We wish to determine the pressure for which CsPbBr3 (cubic perovskite) has a density of 5.068 g/cm³, allowing a tolerance of 0.040 g/cm³. Each trial is a calculation with PBEsol, carried out in GPAW. Calculations are available only at the following settings: 0, 1.5, 3 and 4.5 GPa.

At 0 GPa, the initial run gives 4.778 g/cm³. Because pressure raises the density, a result that is too low tells us on which side of the current setting to look. The next run uses 1.5 GPa and yields 5.075 g/cm³. The result is within the tolerance, so the target of 5.068 g/cm³ is met and no further runs are needed. If the value is taken to vary linearly between the runs, the target of 5.068 g/cm³ itself corresponds to about 1.46 GPa.